# Search over biaxial strain in the (10-10) plane for a chosen mean nearest-neighbour distance of YScGa2O6 (P-3m1)

The target is a mean nearest-neighbour distance of 1.9534 Å for YScGa2O6 (P-3m1), with a tolerance of 0.0030 Å. The setting varied is the biaxial strain in the (10-10) plane. Each run uses r2SCAN in VASP 6.6.1. Calculations are available only at -3, -1.5, 0, +1.5 and +3 %.

Run 1 is at +1.5 % and gives 1.9950 Å.

A result that is too high calls for a change of setting. The change is chosen because stretching a crystal usually moves its atoms apart. −1.5 % is taken next. It yields 1.9679 Å.

The last two runs define a straight line. It meets the target at about −3.1 %. The next run is at −3 %, the nearest available setting, and gives 1.9514 Å.

The tolerance is met. The search took three runs in total.